For SiGe (zinc blende), a volume per atom of 24.920 Å³ is wanted, with a tolerance of 0.100 Å³. The share of Si replaced by Ta is changed from run to run, and the volume per atom is calculated each time with BEEF-vdW in VASP. Runs are restricted to a fixed set of settings, namely 0, 25, 50, 75 and 100 %.

To begin with, a calculation is made at 25 %. It gives 23.483 Å³.

The result is too low, but with only one run it is not known which way the setting should be changed. A second run is therefore made at 0 %, and 22.056 Å³ is obtained.

By a linear estimate through the last two points, about 50 % would be needed. The run is therefore made at 50 %, the nearest available setting, and gives 24.194 Å³.

From the last two runs, a straight line gives about 67 % for the target. The closest available setting, 75 %, is chosen, and 24.954 Å³ is found.

The required accuracy has been reached, and the search is finished with four runs.